Finding a crystal with a wanted ionisation energy among films with (001) faces

Sought: a crystal among 12 films with (001) faces with an ionisation energy of 2.780 eV, to within 0.090 eV. Calculations use PBE in CP2K, one candidate after another. Geometries come from a prior relaxation with PBEsol.

From earlier calculations, the band gap of every candidate is already known.

| candidate | crystal structure | film | band gap (eV) |
|---|---|---|---|
| MgTi2O5(001) | Cmcm | 5.0 Å | 2.746 |
| InSb(001) | Pa-3 | 7.9 Å | 0.507 |
| ZrS2(001) | P2_1/c | 12.4 Å | 1.033 |
| TiO2(001) | Pnma | 13.5 Å | 2.681 |
| SnF2(001) | P4_12_12 | 8.2 Å | 3.736 |
| ZrTiO4(001) | I4_1/a | 5.2 Å | 3.240 |
| SrMgS2(001) | – | 10 Å, Sr at the surface | 2.155 |
| Na3PS4(001) | – | 14 Å, S at the surface | 2.441 |
| ZnO(001) | rock salt | 8.5 Å | 0.812 |
| TiSiO4(001) | P2/c | 4.5 Å | 1.440 |
| LiMgN(001) | Pnma | 10.0 Å | 0.482 |
| RbCl(001) | rock salt | 6.5 Å | 4.788 |

Within films with (001) faces, band gap and ionisation energy mostly rise together in earlier results, with a larger band gap giving a higher ionisation energy. This guides which candidate comes next.

1. The first calculation, for ZrTiO4(001), gives 7.395 eV.
2. That lies above the target. Choosing a smaller band gap leads to LiMgN(001), at 0.482 eV, which gives 2.837 eV.

Its result matches the target of 2.780 eV within the tolerance, and the search stops after two runs.